The question to be answered is which of 11 crystals that contain gallium has a volume per atom of 37.02 Å³, within 0.40 Å³. The volume per atom is calculated for one candidate at a time with PBE in VASP.

Below, each candidate is listed together with its known mean atomic mass.

```
candidate	mean atomic mass (u)
Al3GaSb4 (P3m1)	80
GaSeF (Amm2)	56
GaBSb2 (Pmn2_1)	81
Ga4Bi3N (P-43m)	115
AlGa3P4 (Amm2)	45
Ga4Bi3P (P-43m)	117
NaGa2 (P6/mmm)	54
GaInBi2 (P-4m2)	151
LuVGa2 (R-3m)	91
GaB12 (Fm-3m)	15
GaP (P-3m1)	50
```

For crystals that contain gallium, earlier results indicate that the volume per atom is mostly larger where the mean atomic mass is higher. This trend is used in choosing the next candidate.

The first candidate is GaB12, and its volume per atom is found to be 8.07 Å³.

This is too low, so a crystal with a higher mean atomic mass is taken next: GaInBi2, whose mean atomic mass is 151 u. It gives 36.85 Å³.

This result is within the tolerance of the target, so the search among the crystals is complete.